The question is at which biaxial strain in the (001) plane the Fermi velocity of Ti2CuAg (P4mm) comes to 3.578 ×10⁵ m/s, within 0.020 ×10⁵ m/s. The runs use PBE in the unnamed plane-wave code. Runs are possible only at -0.75, 0, +0.75 and +1.5 %.

Run 1 is at 0 %. It gives 3.761 ×10⁵ m/s.

The result lies above the target. A second run at +1.5 % is needed to find the direction. It gives 3.565 ×10⁵ m/s. The result is close enough to the target. No further run is needed.